## Finding the pressure that gives BaSrHf2O6 (P4/mmm) a chosen lattice parameter a

At what pressure does the lattice parameter a of BaSrHf2O6 (P4/mmm) come to 4.127 Å, give or take 0.004 Å? This search answers the question with PBE calculations run in VASP. Runs are available at 0, 2.5, 5, 7.5 and 10 GPa and at no other settings.

The search opens with a run at 0 GPa, which gives 4.170 Å. The value obtained so far is too high. Since pressure usually shortens the lattice parameters, the next run uses 5 GPa, which gives 4.129 Å. That is within the tolerance, and the search stops here, after two runs in total.